We sought the pressure at which the lattice parameter b of AgW3 (P2/m) reaches 4.5436 Å to within 0.0020 Å, using EAM calculations in LAMMPS. Runs are available at 0, 2.5, 5 and 7.5 GPa and at no other settings.

An initial calculation at 0 GPa returned 4.5903 Å. The value obtained so far was too high. Since pressure usually shortens the lattice parameters, the next run used 5 GPa, which gave 4.5591 Å. A straight line through the last two points reaches the target at about 7.5 GPa. The nearest available setting is 7.5 GPa, which gave 4.5439 Å. This meets the target: at 7.5 GPa, the value is 4.5439 Å, reached after three runs.